At which pressure does the lattice parameter a of Si2GeO6 (C222) come to 5.09 Å, within 0.01 Å? Calculations with r2SCAN in VASP are used to answer this. Runs can be performed at 0, 3, 6, 9 and 12 GPa, and at no other setting.

A first calculation at 0 GPa gives 5.13 Å. It is known that pressure usually shortens the lattice parameters. As the value was too high, the search moved to 6 GPa, and the result was 5.06 Å. Linear estimation from the last two runs places the target near 3.4 GPa. The closest available setting, 3 GPa, gives 5.09 Å. The deviation from the target is within the tolerance. The search therefore ends.